Selecting from films with (11-20) faces by density of states near the Fermi level

Our target is a density of states near the Fermi level of 1.05 states/eV per atom, with a tolerance of 0.01 states/eV per atom, somewhere among 10 films with (11-20) faces. We calculate the candidates one by one with r2SCAN+rVV10 in the unnamed code. Earlier calculations have already provided the mean nearest-neighbour distance of these candidates. They are listed here.

```
candidate         crystal structure    film  mean nearest-neighbour distance (Å)
WMoN2(11-20)                   P3m1   4.4 Å                                 1.96
Zr2TaSiC4(11-20)               P3m1   8.5 Å                                 2.00
TaWC(11-20)                    P3m1   6.1 Å                                 2.09
ThAl2(11-20)                 P6/mmm  11.0 Å                                 2.79
Al3NiPt(11-20)                 P3m1   8.3 Å                                 2.45
CoPtSi4(11-20)                 R-3m   7.8 Å                                 2.33
InCu2Sb(11-20)                P-6m2   8.4 Å                                 2.56
Al3Ni2(11-20)                 P-3m1   4.0 Å                                 2.40
LaI(11-20)                NiAs type   6.0 Å                                 3.28
LiOsO3(11-20)                  R-3c   7.6 Å                                 1.85
```

In earlier results for films with (11-20) faces, the density of states near the Fermi level has mostly been higher where the mean nearest-neighbour distance is larger, so the mean nearest-neighbour distance serves as a guide for picking candidates.

First up is TaWC(11-20), with a result of 0.59 states/eV per atom.

Since the value is too low, we pick ThAl2(11-20), whose mean nearest-neighbour distance is larger at 2.79 Å. The calculation gives 0.57 states/eV per atom.

The result for ThAl2(11-20) does not follow the rule of thumb and moves away from the target. We keep in mind that the mean nearest-neighbour distance is not the only factor and go on. Since the value is too low, we pick LaI(11-20), whose mean nearest-neighbour distance is larger at 3.28 Å. The calculation gives 1.05 states/eV per atom.

Since this matches 1.05 states/eV per atom within the tolerance, the search ends with this crystal.